## Screening crystals of space group P6_3/mmc for a chosen elastic constant C11

This section searches 12 crystals of space group P6_3/mmc for an elastic constant C11 of 265 GPa, within 10 GPa. Each candidate is calculated in turn with r2SCAN in the unnamed code.

The following table gives the mean nearest-neighbour distance of each candidate. The values come from earlier calculations.

| candidate | mean nearest-neighbour distance (Å) |
|---|---|
| Zr2SnC | 2.511 |
| CdWN2 | 2.198 |
| Na2S | 2.824 |
| Zr2RuB | 2.491 |
| Ti3AlC2 | 2.230 |
| Zr2RuN | 2.412 |
| Zr2AlC | 2.486 |
| Zr2TlC | 2.526 |
| LiNbCl3 | 2.356 |
| Na2Te | 3.163 |
| Ag | 2.889 |
| Na2Se | 2.945 |

For crystals of space group P6_3/mmc, earlier results link mean nearest-neighbour distance and elastic constant C11. A higher value of one mostly comes with a lower value of the other. The choice of candidates follows this.

A first calculation for Na2Te yields an elastic constant C11 of 40 GPa.

Too low a value calls for a smaller mean nearest-neighbour distance. The next candidate is Zr2TlC, at 2.526 Å. The result is 262 GPa.

This is within the tolerance. This crystal is the one sought.